### Matching a target density within crystals that contain boron

This entry searches 11 crystals that contain boron for one whose density is 6.32 g/cm³ to within 0.10 g/cm³. Candidates are calculated one after another with SCAN, using VASP.

Already known for all of them, the mean atomic mass is shown in the following table.

| candidate | structure | mean atomic mass (u) |
|---|---|---|
| B4AsN3 | Pmm2 | 20.02 |
| AlBP2 | R3m | 24.93 |
| In2BN3 | P3m1 | 47.08 |
| ScZn3B | Pm-3m | 50.38 |
| B4PN3 | P-43m | 14.53 |
| InBN2 | R3m | 38.41 |
| B2AsN | P-4m2 | 27.64 |
| Al3BN4 | Cm | 18.47 |
| ScBN2 | P-4m2 | 20.95 |
| InBSbN | R3m | 65.35 |
| In2BP3 | P3m1 | 55.56 |

Within crystals that contain boron, previous results suggest that a higher mean atomic mass usually comes with a higher density, so the mean atomic mass serves as a guide.

The calculation for ScZn3B, the first candidate, yields a density of 5.79 g/cm³. That is too low, so a crystal with a higher mean atomic mass is chosen next: In2BP3, whose mean atomic mass is 55.56 u. It gives 4.43 g/cm³. The result for In2BP3 moved away from the target, against the rule of thumb, so the mean atomic mass is clearly not all that counts. The search continues nonetheless. Since the result lies below the target, the next candidate should have a higher mean atomic mass. The crystal InBSbN, with 65.35 u, gives 6.29 g/cm³. This meets the target of 6.32 g/cm³ within the tolerance, so this crystal is the match, after three runs.